Among 8 crystals of space group I-42d, one with a bulk modulus of 188 GPa, within 5 GPa, was sought. Candidates were calculated one after another with PET-OMAD-S+D3(BJ) in UPET.

For reference, the candidates' volumes per atom from earlier calculations were as follows.

```
candidate  volume per atom (Å³)
MgGeN2                    11.54
GaAlSb2                   27.86
InCuTe2                   28.64
Hf2SiN4                   11.90
MgSnN2                    13.65
Zr2SiN4                   12.20
ZnGeSb2                   27.06
Be2SeS                    15.01
```

The choice of candidates followed a trend seen in earlier results for crystals of space group I-42d: where the volume per atom was larger, the bulk modulus was mostly lower.

For ZnGeSb2, the first candidate, the result was 55 GPa. Too low. A smaller volume per atom was sought, and Hf2SiN4, at 11.90 Å³, gave 197 GPa. A straight line through the last two results put the target at a volume per atom of about 12.86 Å³. Of the remaining candidates, Zr2SiN4 came nearest (12.20 Å³) and gave 186 GPa. This was the crystal sought, and the search for 188 GPa ended after three runs.